**Finding the pressure that gives VO2 (I4/m) the wanted volume per atom**

We looked for the pressure at which the volume per atom of VO2 (I4/m) comes to 11.6 Å³, give or take 0.1 Å³. All runs were done with PBE in the unnamed plane-wave code. We only have calculations at 0, 5, 10 and 15 GPa, so those are the settings to choose from.

At 0 GPa, the first result is 12.1 Å³.

The value so far is too high. Since pressure lowers the volume per atom, the next setting to try is 5 GPa, which gives 11.6 Å³. It is within the tolerance, so the search is done after two runs.